We want to find, among 14 crystals that contain niobium, a crystal whose formation energy is -0.564 eV/atom, allowing 0.100 eV/atom. The formation energy is calculated for one candidate after another with PBEsol in VASP 6.6.1.

For each candidate the volume per atom is known from earlier calculations, and the values are as follows.

```
candidate	volume per atom (Å³)
Nb3Co7W3 (R3m)	12.757
NbVRu2O8 (Pm)	10.561
NbWMo2 (P4/mmm)	15.888
NbMn2 (P6_3/mmc)	12.689
KLaTiNbO6 (F-43m)	12.291
NbSbF (R3m)	19.879
NbVN2 (P-62m)	9.579
Zr4Nb3N7 (C2/m)	11.266
TaNbS5 (P2/m)	25.644
Ca2NbFeO6 (P4/mmm)	11.551
Hf2TiNbSi4 (Pm)	15.772
Nb3V2CN4 (Immm)	9.836
YNbC2 (R-3m)	12.880
ScNbPb4 (I422)	25.184
```

We are guided by earlier results for crystals that contain niobium, in which those with a larger volume per atom mostly show a higher formation energy.

For NbVN2, the first candidate, the formation energy is -1.340 eV/atom.

Since the value is too low, we pick a candidate with a larger volume per atom. That is YNbC2, at 12.880 Å³, which yields -0.511 eV/atom.

The search is complete after two runs, since this crystal meets the requirement.